### Matching a wanted maximum zone-centre phonon frequency without LO shift within crystals of space group I-4

Candidates: 10 crystals of space group I-4. Target maximum zone-centre phonon frequency without LO shift: 526 cm⁻¹, within 30 cm⁻¹. Method: PBE in CP2K 2026.2, one candidate at a time.

For every candidate, the mean atomic mass is already known:

| candidate | mean atomic mass (u) |
|---|---|
| GaInHgTe4 | 127.9 |
| YTi2NbO8 | 33.8 |
| ZnHgSiTe4 | 114.9 |
| ScPS4 | 34.0 |
| ZnHgSiS4 | 60.3 |
| GaPO4 | 27.4 |
| ScPO4 | 23.3 |
| SiGeO4 | 27.5 |
| BPO4 | 17.6 |
| Al5As4P | 46.6 |

Earlier results cover crystals of space group I-4. In these, the maximum zone-centre phonon frequency without LO shift is mostly lower where the mean atomic mass is higher. The search uses this as a guide. First up: GaPO4, with a calculated maximum zone-centre phonon frequency without LO shift of 1007 cm⁻¹. That is too high. The next candidate has a higher mean atomic mass: ZnHgSiS4, at 60.3 u. It gives 507 cm⁻¹. The result matches 526 cm⁻¹. This crystal is the answer.